This memo tracks a search through 13 crystals that contain tellurium for a density of 5.928 g/cm³, within 0.100 g/cm³. Each candidate is run separately with PBEsol in VASP 6.6.1. For reference, the known values of mean atomic mass are:

| candidate | structure | mean atomic mass (u) |
|---|---|---|
| HfRuTe | half-Heusler | 135.7 |
| MgZn2TeS2 | P3m1 | 57.8 |
| Sn2TeSe | P-6m2 | 111.0 |
| ZnCd3Te3Se | R3m | 108.0 |
| GeSn4Te3S2 | I4mm | 99.4 |
| Sn4TeSe2S | Pmm2 | 99.1 |
| Zr2Pb2Te3Se3 | Amm2 | 121.7 |
| LiGaTeS | Aem2 | 59.1 |
| MgZnTe2 | R-3m | 86.2 |
| Cd2Ge2Te3Se | Pmmm | 104.0 |
| MnCuTeSe | Cm | 81.3 |
| Sn3Pb3TeSe2S3 | Cm | 113.3 |
| Zn2Hg2TeS3 | P3m1 | 94.5 |

Within crystals that contain tellurium, the density is mostly higher when the mean atomic mass is higher, based on earlier results. We lean on that here.

For the first candidate, Zn2Hg2TeS3, the density is 6.471 g/cm³. Too high. Next is MgZnTe2, whose mean atomic mass is lower at 86.2 u, and it gives 5.884 g/cm³. That matches the target of 5.928 g/cm³, and the search ends with this crystal.